# The pressure that gives MgSe (rock salt) a chosen minimum direct gap

At which pressure does the minimum direct gap of MgSe (rock salt) reach 4.235 eV? A deviation of 0.030 eV is allowed. The runs use HSE06 in VASP. The geometries were not relaxed in this step. They had been relaxed with PBEsol before. The settings at which a calculation may be performed are restricted to 0, 1.5, 3, 4.5 and 6 GPa.

At 4.5 GPa, the first run yields 4.089 eV.

This is too low. One run does not show which way to go. So the second run is at 3 GPa. It gives 3.940 eV.

A linear estimate puts the target near 6.0 GPa. The nearest setting available is 6 GPa. There the result is 4.231 eV.

This result is within the tolerance. In total the search used three runs.